Finding a crystal with a chosen maximum zone-centre phonon frequency without LO shift among crystals of space group I-42d that contain oxygen

I want to find, among 10 crystals of space group I-42d that contain oxygen, one with a maximum zone-centre phonon frequency without LO shift of 905.5 cm⁻¹, within 10.0 cm⁻¹. I compute the candidates one after another with PBEsol in VASP. Earlier calculations give the following mean nearest-neighbour distance for the candidates.

```
candidate  mean nearest-neighbour distance (Å)
SnO2                                      1.95
Mg2SnO4                                   1.97
SiO2                                      1.62
Al2CO                                     1.93
Zn2SiO4                                   1.74
CO2                                       1.40
GeO2                                      1.75
LiBO2                                     1.60
Mg2TiO4                                   1.86
CuBO2                                     1.64
```

Among crystals of space group I-42d that contain oxygen, a larger mean nearest-neighbour distance has mostly gone with a lower maximum zone-centre phonon frequency without LO shift in earlier results. I let this guide my choice.

1. I begin with CuBO2 and obtain a maximum zone-centre phonon frequency without LO shift of 915.8 cm⁻¹.
2. The value is above the target. I move to GeO2, whose mean nearest-neighbour distance is larger (1.75 Å), and obtain 894.9 cm⁻¹.
3. Drawing a straight line through the last two results gives a mean nearest-neighbour distance of about 1.69 Å for the target. Of those left, Zn2SiO4 is closest, at 1.74 Å. The result is 908.8 cm⁻¹.

With this crystal the target is met, and I end the search after three runs.